Let us ask at what strain along [001] under uniaxial stress the transverse strain of GeS2 (I-42d) equals −1.8 %, allowing a tolerance of 0.2 %. The answer comes from calculations with PBEsol, made in ABINIT 10.8.3. For this question the available settings are -3, -1.5, +1.5 and +3 %, and the answer must be drawn from among them.

We begin at +1.5 % and obtain −0.8 %. The value so far is too high. Since a crystal that is stretched in one direction usually shrinks across it, the next setting lies on the side that corrects this, and it is +3 %. It gives −1.8 %. With this result inside the tolerance, the search is complete. It took two runs.